Locating the strain along [111] under uniaxial stress at which AlP (zinc blende) attains a given electronic permittivity

The aim of this series is to determine at which strain along [111] under uniaxial stress the electronic permittivity of AlP (zinc blende) reaches 8.350, within 0.006. Calculations with PBEsol in VASP are used to answer this. It should be noted that results can be obtained only at 0, +1.2, +2.4 and +3.6 %.

The initial run was made at 0 % and produced 8.321.

The starting setting was the most extreme one available. Its value fell short of the target. Settings on the far side do not exist, so the search moved the other way. With +1.2 %, the value is 8.337.

A linear estimate from the last two results places the target at about +2.2 %. The run was made at +2.4 %, the closest setting available, and yielded 8.365.

Between the neighbouring settings +1.2 % and +2.4 % the result passes the target of 8.350, yet neither setting lies within the tolerance. The nearest result is that of +1.2 %, namely 8.337. Interpolating linearly, the target would be reached at roughly +1.8 %.